# Searching crystals of two elements for a chosen volume per atom

Among 14 crystals of two elements, we look for a volume per atom of 16.969 Å³ with a tolerance of 0.800 Å³. The volume per atom of each candidate is calculated with PBEsol in SIESTA, one at a time. We already know the mean atomic mass of each candidate. These values are listed here.

```
candidate             mean atomic mass (u)
Cd2Pt (antifluorite)                 140.0
LaBi3 (Cu3Au type)                   191.5
HfMn2 (P6_3/mmc)                      96.1
In2Au (antifluorite)                 142.2
Zr3C (P6_322)                         71.4
Mn3Si (Pm-3n)                         48.2
MnAu (CsCl type)                     126.0
Sc2C (I4_1/amd)                       34.0
SiO2 (P3_221)                         20.0
PbF2 (fluorite)                       81.7
AsTe2 (CdI2 type)                    110.0
LiI (zinc blende)                     66.9
MnO (I-4m2)                           35.5
ZrGe (NiAs type)                      81.9
```

The choice is guided by earlier results for crystals of two elements. In these, the crystals with a higher mean atomic mass mostly also have a larger volume per atom. The first candidate is LiI. Its volume per atom comes out as 32.052 Å³. This is too high, so the next candidate should have a lower mean atomic mass. We take SiO2, whose mean atomic mass is 20.0 u. It gives 12.183 Å³. From the last two results, a straight line points to a mean atomic mass near 31.3 u. Sc2C is nearest among those left, with 34.0 u, and gives 16.830 Å³. This result is within the tolerance, so this is the crystal being sought.